Which of these 15 sheets that contain zirconium reaches an ionisation energy of 8.22 eV (within 0.10 eV)? We check one candidate after another with r2SCAN calculations in VASP.

Here is the mean nearest-neighbour distance of each candidate, taken from earlier calculations.

```
candidate     mean nearest-neighbour distance (Å)
ZrCl2                                       2.624
ZrHf2TiS8                                   2.489
ZrHfO4                                      2.093
Zr2SnTeSe3S2                                2.642
ZrHf3Se5S3                                  2.596
Zr2TeSeS2                                   2.647
ZrBr2                                       2.763
ZrSn2Se6                                    2.703
Zr2HfSe6                                    2.677
ZrSn2Se5S                                   2.659
ZrO2                                        2.115
ZrSe2                                       2.698
ZrHfSn2S8                                   2.541
ZrI2                                        2.943
Zr4Te5Se3                                   2.783
```

Earlier results for sheets that contain zirconium show that those with a larger mean nearest-neighbour distance mostly have a lower ionisation energy. We use that to pick the next candidate.

1. We start with Zr2SnTeSe3S2, which gives 5.59 eV.
2. The result is below the target, so we move to a smaller mean nearest-neighbour distance and try ZrO2, at 2.115 Å. It gives 8.18 eV.

This is close enough to the target of 8.22 eV, so the search ends with this crystal after two runs.